We sought the thickness of a film with (100) faces at which the net spin moment per atom of Fe3C (Pnma) reaches 1.50 μB, within 0.01 μB, using PBE calculations in VASP. Only the settings 5, 7.5, 10 and 12.5 Å are accessible in the present set of runs.

A first calculation at 7.5 Å results in 1.56 μB. This is too high. Since one run does not show which direction to take, a second run was made at 12.5 Å, giving 1.50 μB. The result agrees with the target of 1.50 μB within the tolerance, so the search stopped here.